Calculations with PBE+D3(BJ) in GPAW are used to search 11 chlorine-doped crystals that contain sulfur for a change in volume per atom of −0.71 %, within 0.07 %. One candidate is calculated at a time.

For each candidate, the distance to the site's neighbours is already known from previous calculations and is listed below.

```
candidate,crystal structure,defect,mean distance to neighbours (Å)
VWS4,P-6m2,"Cl-doped, cell of 24 atoms",2.43
Bi4Te3S3,R3m,"Cl-doped, cell of 30 atoms",3.10
Sb4Se3SI4,Pm,"Cl-doped, cell of 24 atoms",2.87
W2SeS3,P3m1,"Cl-doped, cell of 24 atoms",2.50
Ga4TeSe2S,R3m,"Cl-doped, cell of 32 atoms",2.68
Ta3NbS8,Pmm2,"Cl-doped, cell of 24 atoms",2.56
Ga3InS4,P3m1,"Cl-doped, cell of 32 atoms",2.74
PtSn3S8,C2/m,"Cl-doped, cell of 24 atoms",2.76
Mo4Se7S,P3m1,"Cl-doped, cell of 36 atoms",2.48
MoSeS,C2/m,"Cl-doped, cell of 24 atoms",2.49
Sn3Se5S,P3m1,"Cl-doped, cell of 36 atoms",2.80
```

For chlorine-doped crystals that contain sulfur, earlier results indicate that the change in volume per atom is mostly larger where the distance to the site's neighbours is larger. This trend is used to select the next candidate. For Cl-doped Bi4Te3S3, the first candidate, the calculated change in volume per atom is 0.91 %. With the result too high, a candidate with a smaller distance to the site's neighbours is selected, namely Cl-doped Ga3InS4 at 2.74 Å. It yields 0.39 %. The result lies above the target, so Cl-doped Mo4Se7S is taken next because of its smaller distance to the site's neighbours of 2.48 Å. It gives −0.69 %. The search concludes with Cl-doped Mo4Se7S, whose value of −0.69 % is within tolerance of the target of −0.71 %.